# Finding the biaxial strain in the (001) plane that gives Cr2Mo5 (Fmmm) a desired volume per atom

Here the question is at which biaxial strain in the (001) plane the volume per atom of Cr2Mo5 (Fmmm) comes to 14.97 Å³ (within 0.02 Å³). Calculations with MACE-MPA-0 in MACE 0.3.16 provide the answer. Runs are available at -1, 0, +1 and +2 % and at no other settings.

At 0 %, the starting point, the result is 14.70 Å³. The value so far is too low. Since stretching a crystal usually gives it more volume, the next run moved to +2 %, which gave 14.98 Å³.

This is within the tolerance of the target value, so the search ends here after two runs. For exactly 14.97 Å³, interpolating between the runs gives a setting of about +1.93 %.